This problem asks for the biaxial strain in the (11-20) plane that brings the mean nearest-neighbour distance of Ge3Sn3N8 (R-3m) to 2.008 Å, within 0.002 Å. Each run is a SevenNet-l3i5 calculation in SevenNet. Runs are possible at -2, -1, 0, +1 and +2 %, and at no intermediate or other setting.

Starting at +2 %, the calculation gives 2.029 Å. The current value is too high. It is known that stretching a crystal usually moves its atoms apart, so the search continues with 0 %, which yields 2.007 Å. The target is thus met within the tolerance, and the search concludes after two runs. If interpolated between the runs, the setting for exactly 2.008 Å is about +0.09 %.